Selecting from crystals of three elements by their volumes per atom

This section searches 13 crystals of three elements for a crystal with a volume per atom of 7.30 Å³, to within 0.80 Å³. Each candidate in turn is calculated in VASP with r2SCAN.

Each candidate's mean atomic mass is known beforehand and appears in the table below.

```
candidate,mean atomic mass (u)
AlB3N4 (P6_3mc),14.43
ZnPbS2 (R3m),84.17
CrAgS2 (R3m),56.00
K2PtBr4 (P4/mmm),84.70
ZrSeO (P4/nmm),62.06
MgHg2Te3 (P3m1),134.71
Ti2NbAl6 (C222),38.95
Sn3Te2Se (P-3m1),115.05
Zr5GaSn3 (P6_3/mcm),98.00
Si7Ge2Sn7 (P3m1),73.30
LaGa5Pt (P4/mmm),97.52
KAgCl2 (P-3m1),54.47
LuY2Cd3 (P-3m1),115.00
```

Earlier results for crystals of three elements show that those with a higher mean atomic mass mostly have a larger volume per atom. This trend guides the choice of candidates.

For LaGa5Pt, the first candidate, the calculation gives 19.76 Å³. Above the target as it is, this result calls for a crystal with a lower mean atomic mass. The choice falls on Ti2NbAl6, with 38.95 u, which gives 16.67 Å³. The result lies above the target. The next candidate therefore has a lower mean atomic mass, namely AlB3N4 at 14.43 u, and gives 6.98 Å³. With 6.98 Å³, AlB3N4 reaches the target of 7.30 Å³ within the tolerance. The search took three runs.